Calculations with SevenNet-l3i5 in SevenNet 0.13.0 are used to search 13 crystals that contain zinc for one whose Young's modulus comes to 100 GPa, allowing a deviation of 5 GPa, with one candidate calculated at a time.

The table below gives the formation energy of the candidates, taken from earlier calculations.

```json
[
  {"candidate": "Mg4Zn3O7", "structure": "Cm", "formation energy (eV/atom)": -2.105},
  {"candidate": "MgZnPd", "structure": "Imma", "formation energy (eV/atom)": -0.552},
  {"candidate": "ZnCd3F8", "structure": "Cmmm", "formation energy (eV/atom)": -2.255},
  {"candidate": "ZnGeH6", "structure": "R-3", "formation energy (eV/atom)": 0.248},
  {"candidate": "Zn2CdHgS4", "structure": "P3m1", "formation energy (eV/atom)": -0.565},
  {"candidate": "ZnHg4Te4Se", "structure": "I-4", "formation energy (eV/atom)": -0.239},
  {"candidate": "Zn7Te2Se2S3", "structure": "Imm2", "formation energy (eV/atom)": -0.655},
  {"candidate": "Zn3AlGa2In3O12", "structure": "Cm", "formation energy (eV/atom)": -1.775},
  {"candidate": "MgZn4O5", "structure": "R-3m", "formation energy (eV/atom)": -1.580},
  {"candidate": "Mg3ZnS4", "structure": "Pm-3m", "formation energy (eV/atom)": -1.187},
  {"candidate": "MgZn3Ge4O12", "structure": "C2", "formation energy (eV/atom)": -1.700},
  {"candidate": "ZnCr4SiC2", "structure": "P-6m2", "formation energy (eV/atom)": -0.200},
  {"candidate": "MgZn6CdO8", "structure": "Cm", "formation energy (eV/atom)": -1.521}
]
```

Earlier results for crystals that contain zinc show that those with a higher formation energy mostly have a lower Young's modulus, and this trend guides the choice of candidates. The search begins with Zn3AlGa2In3O12, whose Young's modulus comes out as 151 GPa. The result is too high, so a candidate with a higher formation energy is needed, and Mg3ZnS4, at -1.187 eV/atom, gives 102 GPa. With this result, the crystal in question is identified as the one that was sought, after two runs in total.